## Ti2O (CdI2 type): volume per atom against biaxial strain in the (0001) plane

For Ti2O (CdI2 type), the volume per atom depends on the biaxial strain in the (0001) plane. This search finds the biaxial strain in the (0001) plane that gives a volume per atom of 12.773 Å³, within 0.010 Å³. The calculations are done with GFN1-xTB in tblite 0.8.0. The available settings are limited to 0, +0.5, +1 and +1.5 %.

The first run is at 0 %. It gives 12.556 Å³.

The current value is too low. It is known that stretching a crystal usually gives it more volume. The search therefore moves to +0.5 %, which gives 12.626 Å³.

The last two results define a straight line. This line meets the target at about +1.55 %. The next run uses the nearest setting, +1.5 %, and gives 12.768 Å³.

This meets the tolerance. The workflow ends the search.